This search looks for the share of In replaced by Sc that gives In2O3 (C2/m) a mean nearest-neighbour distance of 2.148 Å. The tolerance is 0.004 Å. Each run uses SevenNet-0 in SevenNet 0.13.0. Settings are fixed in advance. They are 0, 33.3, 66.7, 83.3 and 100 %, and runs are possible at these only.

The search starts at 0 %. The result is 2.162 Å. The first run used the setting at one end of the range. Its value was too high. Only settings on one side remain. The next run uses 66.7 %. It gives 2.106 Å. The results at 0 % and 66.7 % bracket the target. So 33.3 %, which lies between, is tried next. It gives 2.148 Å. That is close enough to 2.148 Å. No further runs are needed.

All runs are collected below. The order is the order of calculation.

```
share replaced (%)	mean nearest-neighbour distance (Å)
0	2.162
66.7	2.106
33.3	2.148
```